The volume per atom of LaSb5O12 (R-3m) is calculated at several values of biaxial strain in the (0001) plane with CHGNet 0.3.0+D3(BJ) in the chgnet package, until it reaches 14.4 Å³ to within 0.1 Å³. Results can only be obtained for -2.4, -1.2, 0, +1.2 and +2.4 %.

A first run at 0 % yields 14.0 Å³. At this stage the result is too low. It is known that stretching a crystal usually gives it more volume, so the search moved to +1.2 %, which gave 14.2 Å³. On a linear estimate from the two latest runs, the target lies near +2.4 %. The nearest setting is +2.4 %, giving 14.4 Å³. This meets the target within the tolerance, so the search is complete after three runs.